Task: find the biaxial strain in the (001) plane at which the density of AsF5 (I4/m) reached 3.433 g/cm³, within 0.010 g/cm³. Calculations were run with PBE+D3(BJ) in VASP. We could run the calculations at -1.6, -0.8, 0, +0.8 and +1.6 %, and at no other settings.

Started at +1.6 %. Result: 3.324 g/cm³. So far the result was too low. It is known that stretching a crystal usually lowers its density. On that basis +0.8 % was chosen next. It gave 3.375 g/cm³. From a straight line through the last two points, the target lay at about -0.11 %. At 0 %, the nearest available setting, the result was 3.429 g/cm³. The result lay within the tolerance, so the search stopped there.

All runs described above are listed below in the order they were made.

```json
[
  {"strain (%)": 1.6, "density (g/cm³)": 3.324},
  {"strain (%)": 0.8, "density (g/cm³)": 3.375},
  {"strain (%)": 0, "density (g/cm³)": 3.429}
]
```